The pressure is varied until the lattice parameter b of ZrTiW2Si4 (Pmm2) lies within 0.005 Å of 7.795 Å. The lattice parameter b is obtained with PET-OMat-S in UPET. Only the settings 0, 4, 8 and 16 GPa are available for calculation.

At 0 GPa, the first run yields 7.707 Å. A value that is too low at the end of the range leaves only one direction open. This was the case for the first run. The next run used 4 GPa. The calculation gave 7.737 Å. The last two runs, joined by a straight line, point to about 11.7 GPa. The closest available setting, 8 GPa, gives 7.770 Å.

A larger step in the same direction is needed. The run at 16 GPa gives 7.798 Å. The deviation from 7.795 Å is within the tolerance. In total, the search took four runs. Interpolation between the runs puts exactly 7.795 Å at about 15.14 GPa.